We want the biaxial strain in the (001) plane that brings the minimum direct gap of GaAs (zinc blende) to 1.000 eV, allowing 0.006 eV either way. Calculations with MS2 in VASP settle this. We can only run the calculation at -4.5, -3, -1.5 and 0 %.

To begin with, we calculate at −3 % and get 1.048 eV. This is above the target, and one point is not enough to show which way to move. A second run at −1.5 % gives 0.997 eV. That is within the tolerance, so the search stops here. An interpolation between the runs suggests that exactly 1.000 eV corresponds to about −1.59 %.